Among 10 crystals of three elements, one with a density of states near the Fermi level of 0.67 states/eV per atom (tolerance 0.02 states/eV per atom) is wanted. Candidates are calculated singly with MS2 in VASP 6.6.1. Before these calculations, all structures had been relaxed with PBE+D3(BJ).

The table below lists the known mean atomic mass for every candidate.

| candidate | structure | mean atomic mass (u) |
|---|---|---|
| VSbSe4 | P-6m2 | 81.43 |
| NbPtS4 | C2/m | 69.37 |
| GaAuH4 | Cmmm | 45.12 |
| ReSeS | R3m | 99.08 |
| NbSbS4 | P-6m2 | 57.15 |
| NbMoS4 | P-6m2 | 52.85 |
| AlAuH4 | Cmmm | 38.00 |
| InAuH4 | Cmmm | 52.64 |
| VBiSe4 | P-6m2 | 95.97 |
| TiMoS4 | P2/m | 45.34 |

The choice of candidate follows a trend seen in earlier results for crystals of three elements: a higher mean atomic mass mostly comes with a higher density of states near the Fermi level.

1. Starting with NbPtS4, we obtain a density of states near the Fermi level of 0.61 states/eV per atom.
2. Below the target, so the search turns to a higher mean atomic mass. VSbSe4, at 81.43 u, yields 0.32 states/eV per atom.
3. The result for VSbSe4 moved away from the target, against the rule of thumb, so the mean atomic mass is not all that counts. Since the value is too low, we choose ReSeS, whose mean atomic mass is higher at 99.08 u. The result is 0.68 states/eV per atom.

This crystal meets the target of 0.67 states/eV per atom within tolerance, so the search stops.